Finding the biaxial strain in the (001) plane that gives AlGaO3 (Cm) a chosen band gap

For AlGaO3 (Cm), what biaxial strain in the (001) plane gives a band gap of 2.92 eV within 0.02 eV? Calculations with PBEsol+D3(BJ), done in SIESTA, will tell us. Before these calculations, the structures had been relaxed with another method, PBEsol. The available settings are -0.75, 0, +0.75 and +1.5 %. Any answer therefore has to be one of these values.

At 0 %, the starting point, the calculation yields 3.05 eV. The value is above the target. With only one point we cannot yet say in which direction to move, so we try +1.5 % next and get 2.89 eV. The target lies between the results at 0 % and +1.5 %, so we next try +0.75 %, which lies between them. It gives 2.97 eV. We were not able to reach the target within the tolerance. It lies between the results for +0.75 % and +1.5 %, two neighbouring settings, and no setting exists between them. The best we can report is +1.5 %, with 2.89 eV. A linear estimate places the target of 2.92 eV at about +1.22 %.